The question is simple to state: what pressure gives Sb (Pm-3m) a lattice parameter a of 3.075 Å, to within 0.003 Å? Calculations with PBE in ABINIT provide the answer. The settings at which I am able to carry out runs are 0, 1, 2 and 3 GPa.

At 0 GPa the calculation gives 3.112 Å. My result is too high at this point. Since pressure usually shortens the lattice parameters, the next setting should be 2 GPa. It gives 3.076 Å. The result is close enough to the target, so I end the search after two runs.